Using LDA in VASP, we calculate the effective hole mass of 14 crystals of three elements one at a time until one lies within 0.08 mₑ of 1.79 mₑ. Previous calculations provide the band gap of each candidate. The table lists them.

| candidate | structure | band gap (eV) |
|---|---|---|
| Li7TaO6 | R3 | 4.5 |
| YScN2 | P3m1 | 1.1 |
| VGaO4 | Cmcm | 3.1 |
| HfGeO4 | I4_1/amd | 4.0 |
| BiPS4 | I-4 | 0.8 |
| MgZrN2 | P3m1 | 2.2 |
| Mg5CdTe6 | C2 | 0.3 |
| Hf3Si3N8 | P-6 | 2.4 |
| Zn6TeSe5 | R3 | 1.2 |
| ScPtSb | half-Heusler | 0.7 |
| GaInS3 | R3c | 0.4 |
| AlBAs2 | P-4m2 | 0.5 |
| LuTaO4 | Pc | 3.6 |
| TiGeC2 | P6_3mc | 1.1 |

Within crystals of three elements, earlier results show that the effective hole mass is mostly larger when the band gap is larger. Candidates are chosen with this in mind.

The first candidate is GaInS3. Its effective hole mass comes out as 0.60 mₑ. The result falls short of the target. We pick a crystal with a larger band gap, Hf3Si3N8 at 2.4 eV, and obtain 1.76 mₑ. This is the crystal the search was looking for.